Matching a target effective hole mass within crystals of space group R3m

The question is which of 12 crystals of space group R3m reaches an effective hole mass of 0.561 mₑ, within 0.040 mₑ. Each candidate is calculated in turn, with PBEsol in VASP.

The candidates and their minimum direct gap, as known from earlier calculations, are as follows.

| candidate | minimum direct gap (eV) |
|---|---|
| BaPH | 1.022 |
| Rb2TeBr3Cl3 | 2.420 |
| Ti2NiPtGe2 | 1.205 |
| Al5SbAs4 | 0.710 |
| KGeAsO | 0.709 |
| Al3InAs4 | 0.918 |
| Cd3PbS4 | 1.414 |
| Sb3AsS3 | 1.820 |
| LiScTe2 | 1.817 |
| Al2In3As2P3 | 0.660 |
| AlGa2BN4 | 2.873 |
| NaYBr2Cl2 | 3.777 |

Earlier data on crystals of space group R3m: minimum direct gap and effective hole mass mostly rise together. So a larger minimum direct gap points to a larger effective hole mass. This guides the selection.

Run 1 is for NaYBr2Cl2. It gives 0.922 mₑ.

Above the target. Next candidate: AlGa2BN4, with a smaller minimum direct gap of 2.873 eV. Result: 0.543 mₑ.

This crystal is the one sought. The search ends.